FeCoNiPt (Pmmm): the biaxial strain in the (001) plane that gives a chosen density

The question here is the biaxial strain in the (001) plane at which the density of FeCoNiPt (Pmmm) comes to 12.302 g/cm³, within 0.010 g/cm³. It is answered by calculations with SevenNet-l3i5 in SevenNet 0.13.0. Calculations can be done at -0.75, 0, +0.75 and +1.5 % and at no other setting.

The first run, at 0 %, gives 12.482 g/cm³.

It is known that stretching a crystal usually lowers its density. With the current value too high, the search continues at +1.5 %, which yields 12.299 g/cm³.

This agrees with 12.302 g/cm³ to within the tolerance, and the search is complete.